Goal: a volume per atom of 10.6 Å³ ± 0.6 Å³ among 12 crystals that contain silicon. Candidates are calculated one by one (r2SCAN, VASP).

The mean atomic mass, already known, is listed for each candidate:

| candidate | structure | mean atomic mass (u) |
|---|---|---|
| Zr2HfTiSi4 | P2_1 | 65.1 |
| ZrHfSi2O8 | Imm2 | 37.8 |
| Ba2Si | antifluorite | 100.9 |
| Si3GeSn2 | P3m1 | 65.7 |
| Si4GeSn3 | P-43m | 67.6 |
| TiSi2GeO8 | P3 | 25.4 |
| ZrSi2GeO8 | Pm | 29.0 |
| Al2Si2O7 | C2/c | 20.2 |
| ZrTaSi2 | Pmc2_1 | 82.1 |
| Zn2Si2SbAsP2 | P1 | 55.7 |
| TiTaSi2Ge2 | C2 | 71.7 |
| ZrHf2SiO8 | P2 | 50.4 |

Among crystals that contain silicon, a higher mean atomic mass has mostly gone with a larger volume per atom in earlier results, and the choice follows this. First: ZrSi2GeO8, giving 9.4 Å³. The result is too low. ZrHfSi2O8, with the higher mean atomic mass of 37.8 u, follows and gives 10.2 Å³. This crystal is therefore the answer, found after two runs.